A search over crystals of three elements for a given maximum zone-centre phonon frequency without LO shift

We search 11 crystals of three elements for one whose maximum zone-centre phonon frequency without LO shift equals 471 cm⁻¹ within 20 cm⁻¹. Each candidate requires a calculation with PBE, carried out in VASP.

The table below lists the bulk modulus of every candidate, taken from earlier calculations.

| candidate | structure | bulk modulus (GPa) |
|---|---|---|
| Mg3Se2S | Imm2 | 49 |
| AlBSb2 | P-4m2 | 66 |
| LaPtBi | half-Heusler | 78 |
| HfZnO3 | R3c | 164 |
| Mg2SeS | P-4m2 | 50 |
| ZnCd3Te4 | P3m1 | 37 |
| Sc3GaGe | Pm-3m | 58 |
| Ga2CdS4 | I-4 | 37 |
| Al7As5P2 | R3m | 71 |
| Nb2CO | P3m1 | 191 |
| NiBiO3 | R3c | 123 |

For crystals of three elements, earlier results indicate that a higher bulk modulus mostly goes with a higher maximum zone-centre phonon frequency without LO shift, and the choice of candidates is guided by this. The calculation for HfZnO3, the first candidate, yields 736 cm⁻¹. Too high. We move to a lower bulk modulus and take LaPtBi, whose bulk modulus is 78 GPa. The result is 126 cm⁻¹. A straight line through the last two results puts the target at a bulk modulus of about 127 GPa. Of the remaining candidates, NiBiO3 comes nearest (123 GPa), and it gives 472 cm⁻¹. Since this is within the tolerance, this crystal is the one that was looked for.